Among 10 films that contain arsenic, we seek one whose electron affinity is 3.914 eV, within 0.030 eV. Calculations with r2SCAN+D3(BJ) in the unnamed code check the candidates one at a time.

Past calculations have worked out the band gap for each of these crystals. The table below collects them.

```
candidate	crystal structure	film	band gap (eV)
AlGaInAs3(010)	Imm2	10.4 Å	1.04
Al2GaAsP2(010)	Imm2	7.8 Å	1.50
GaInAsP(11-20)	R3m	12.4 Å	1.38
In6SbAs2P3(10-10)	P31m	6.5 Å	1.18
GaIn2AsP2(010)	Cc	12.3 Å	1.35
Si6As2N4O3(010)	–	8 Å, As at the surface	1.31
Zn2GeSnAs4(100)	I-4	8.6 Å	0.29
AlInBiAs(11-20)	R3m	20.1 Å	0.45
In5AsP3N(010)	Imm2	6.1 Å	0.27
Al2InAsN2(11-20)	P3m1	7.0 Å	0.37
```

Earlier results for films that contain arsenic show a pattern. Those with a larger band gap mostly have a smaller electron affinity. This guides the choice of the next candidate.

The first candidate is Al2InAsN2(11-20). Its electron affinity comes out at 4.438 eV. Too high. Si6As2N4O3(010) has a larger band gap, namely 1.31 eV, so it comes next. It gives 3.892 eV. This is the crystal the search was looking for.